Which biaxial strain in the (0001) plane gives Ni3Pb2S2 (R-3m) a volume per atom of 17.756 Å³, to within 0.050 Å³? Calculations with r2SCAN in GPAW 26.7.0 are used to find out. Consider only -1.5, 0, +1.5 and +3 %, since runs at any other setting are not possible here.

We begin at -1.5 % and obtain 17.443 Å³. The value so far is too low. Since stretching a crystal usually gives it more volume, the next setting is +1.5 %. It gives 18.050 Å³. A straight line through the last two runs reaches the target at about 0.0 %. The nearest available setting is 0 %, which gives 17.732 Å³. This meets the target of 17.756 Å³ within the tolerance. The search ends after three runs.

The following table lists each run in turn, from first to last.

| strain (%) | volume per atom (Å³) |
|---|---|
| -1.5 | 17.443 |
| 1.5 | 18.050 |
| 0 | 17.732 |